Which crystal has an effective electron mass of 0.525 mₑ, within 0.020 mₑ? There are 10 crystals of space group Cm to choose from. We calculate the effective electron mass for one at a time, with LDA in CP2K 2026.2. The crystal structures were relaxed beforehand with PBEsol.

We already know the band gap of every candidate from earlier calculations. The values are as follows.

| candidate | band gap (eV) |
|---|---|
| Al2Ga3Sb4As | 0.4 |
| Al3Ga2BN6 | 3.2 |
| LaYSc2O6 | 3.2 |
| ScGaO3 | 2.8 |
| YSc2Ga3N6 | 1.4 |
| MnCdS2 | 1.2 |
| ScGa3O6 | 2.6 |
| ScGa2In3P6 | 0.8 |
| AlGaIn2O6 | 1.9 |
| MgGe2SnN4 | 0.7 |

To choose, we look at earlier results for crystals of space group Cm. There, a larger effective electron mass mostly goes with a larger band gap.

We start with Al2Ga3Sb4As. The result is 0.032 mₑ. This is too low. So we pick a crystal with a larger band gap: YSc2Ga3N6, with 1.4 eV. It gives 0.512 mₑ. For YSc2Ga3N6 we get 0.512 mₑ. This is close enough to 0.525 mₑ. In total we made two runs.